Finding the biaxial strain in the (001) plane that gives Al2O3 (C2/m) the wanted density

Question: at which biaxial strain in the (001) plane does Al2O3 (C2/m) reach a density of 3.756 g/cm³, to within 0.020 g/cm³? The answer comes from LDA calculations run in SIESTA 5.4.2. Runs exist for -4.5, -3, -1.5 and 0 % and for no other settings.

A first calculation at 0 % comes out at 3.712 g/cm³. So far the result is too low. We know that stretching a crystal usually lowers its density, so the search moves to -1.5 %. That run gives 3.788 g/cm³. No setting hits the target of 3.756 g/cm³. The results for -1.5 % and 0 %, which are neighbours, lie on either side of it, but neither is within the tolerance. The closer of the two is -1.5 %, with 3.788 g/cm³. A straight line between the two results reaches the target at about -0.9 %.